Here we search for the thickness of a film with (11-20) faces that gives MgZn3Se2S2 (P3m1) a minimum direct gap of 3.264 eV, within 0.040 eV, using PBEsol+D3 in SIESTA. The structures used here come from an earlier relaxation with PBE, a different method. Only the settings 4, 6, 8 and 10 Å are available for runs.

At 8 Å, the first result is 2.564 eV.

Too low. To learn which way to move, we run a second time at 4 Å and get 3.260 eV.

This is within the tolerance, so the search stops here.